# Search for a band gap target among crystals that contain cadmium

This section searches 13 crystals that contain cadmium for a band gap of 0.32 eV within 0.04 eV, calculating one candidate after another with LDA in SIESTA. The table lists the mean nearest-neighbour distance of each candidate as obtained in earlier calculations.

| candidate | structure | mean nearest-neighbour distance (Å) |
|---|---|---|
| Cd4Te3Se | P-43m | 2.6732 |
| MgCd | WC type | 2.9588 |
| Zn3CdO4 | P-43m | 1.9843 |
| InCdBiTe | R3m | 2.8205 |
| CdTiO3 | cubic perovskite | 2.0604 |
| GaInCdO4 | R3m | 2.0258 |
| CdHgS2 | P-4m2 | 2.5136 |
| Cd3Te2Se | P6_3mc | 2.6791 |
| CdPbS2 | P3m1 | 2.5803 |
| CdPbS2 | R3m | 2.5683 |
| Li4Cd2SiGeO8 | Pm | 1.8135 |
| AlCd2AgTe4 | I-42m | 2.6762 |
| HgCdTe2 | P4/mmm | 2.9825 |

For crystals that contain cadmium, earlier results indicate that the band gap is mostly smaller where the mean nearest-neighbour distance is larger. The search uses this as a guide.

1. Starting with InCdBiTe, the calculated band gap is 0.00 eV.
2. Since the value lies below the target, Cd4Te3Se is chosen for its smaller mean nearest-neighbour distance of 2.6732 Å. It yields 0.57 eV.
3. A straight line through the last two results puts the target at a mean nearest-neighbour distance of about 2.7378 Å. Of the crystals left, Cd3Te2Se comes nearest, with 2.6791 Å, and gives 0.30 eV.

With this result the crystal matches the target of 0.32 eV within the tolerance, and the search stops.